# Finding the right share of Ir replaced by Pt for a chosen mean nearest-neighbour distance in AgIr (WC type)

At which share of Ir replaced by Pt does the mean nearest-neighbour distance of AgIr (WC type) reach 2.7946 Å, to within 0.0050 Å? Calculations with PBE in VASP can answer that. Not every setting is open to calculation. Runs can be carried out at 0, 25, 50, 75 and 100 % only.

The first run, at 25 %, gives 2.7544 Å. Since the result falls short and one run cannot tell the direction, another run at 0 % is made. The result is 2.7514 Å. That move led away from the target. Turning around, a run at 75 % yields 2.7837 Å. The last step went the right way but not far enough, so the next run goes further, to 100 %. It gives 2.8111 Å. The search ends without a match. The settings 75 % and 100 % are neighbours, and the target of 2.7946 Å lies between their results, yet neither comes within the tolerance. The closer of the two is 75 %, with 2.7837 Å, and a straight line between the two results reaches the target at about 85 %.